We sought the biaxial strain in the (001) plane at which the strain normal to the plane of YNi2B2C (I4/mmm) reached −1.83 % to within 0.20 %, using PBE calculations in VASP. Runs were possible only at -2, -1, +1 and +2 %.

The search began at −2 %, with a result of 1.95 %.

Because a crystal that is stretched in a plane usually gets thinner across it, and the value so far was too high, we moved to +1 %. It gave −1.05 %.

Following a straight line through the previous two runs to about +1.8 %, we ran at the nearest setting, +2 %, and obtained −2.26 %.

The search ended without a match. +1 % and +2 % were adjacent settings whose results bracketed −1.83 %, yet both fell outside the tolerance. +2 % came closest with −2.26 %. Linear interpolation put the target at roughly +1.6 %.

The runs are listed below in the order in which they were done.

\begin{tabular}{lr}
\hline
strain (\%) & normal strain (\%) \\
\hline
-2 & 1.95 \\
1 & -1.05 \\
2 & -2.26 \\
\hline
\end{tabular}